At which pressure does the density of TiNb4N5 (C2/m) reach 7.579 g/cm³, within 0.020 g/cm³? Calculations with PET-OMat-S in UPET 0.3.1 answer this. Values are available at 0, 3, 6 and 12 GPa. Other settings have no entries.

The search begins at 6 GPa, with a result of 7.696 g/cm³.

The last value was too high. It is known that pressure raises the density. The next run therefore uses 0 GPa, and the result is 7.535 g/cm³.

The last two runs give a linear estimate of about 1.6 GPa. The next run is at 3 GPa, the nearest available setting. It gives 7.617 g/cm³.

No setting meets the target. 0 GPa and 3 GPa are neighbours, and the target of 7.579 g/cm³ lies between their results. Neither result is within the tolerance. The closest is 3 GPa, with 7.617 g/cm³. A straight line between the two results reaches 7.579 g/cm³ at about 1.6 GPa.

The following table gives every run in order.

```
pressure (GPa)  density (g/cm³)
6                         7.696
0                         7.535
3                         7.617
```